Using r2SCAN in GPAW, we search 10 crystals that contain arsenic for one with a band gap of 1.18 eV, allowing a deviation of 0.06 eV. Candidates are calculated one at a time.

We already have the mean atomic mass for all candidates, as listed below.

| candidate | structure | mean atomic mass (u) |
|---|---|---|
| NbAsP | C2/m | 66.3 |
| Al2Ga2AsP3 | Pm | 45.2 |
| CoAsS | P2_13 | 55.3 |
| Al2Ga2Sb3As | Pm | 79.2 |
| Li7NbAs4 | C2/c | 36.8 |
| TlPd5As | P4/mmm | 115.9 |
| In3SbAs2 | P2/m | 102.7 |
| CaCuAs | P-62m | 59.5 |
| AlSbAs2 | P3m1 | 74.6 |
| AlIn6As5P2 | Cm | 82.3 |

Earlier results for crystals that contain arsenic show that those with a higher mean atomic mass mostly have a smaller band gap. We use this to guide the choice of the next candidate.

For NbAsP, the first candidate, the calculated band gap is 0.00 eV.

The value falls short of the target, so we go to a lower mean atomic mass. For Li7NbAs4 (mean atomic mass 36.8 u), the result is 1.65 eV.

The linear estimate from the last two results is a mean atomic mass of about 45.2 u. The closest remaining candidate is Al2Ga2AsP3, with 45.2 u, and it yields 1.56 eV.

Too high. The next choice is CaCuAs, with a higher mean atomic mass of 59.5 u, and it yields 0.00 eV.

From a linear estimate, a mean atomic mass of about 48.7 u should hit the target. Of the remaining crystals, CoAsS is closest at 55.3 u, and its result is 1.15 eV.

With a result this close to 1.18 eV, this crystal is the answer, found after five runs.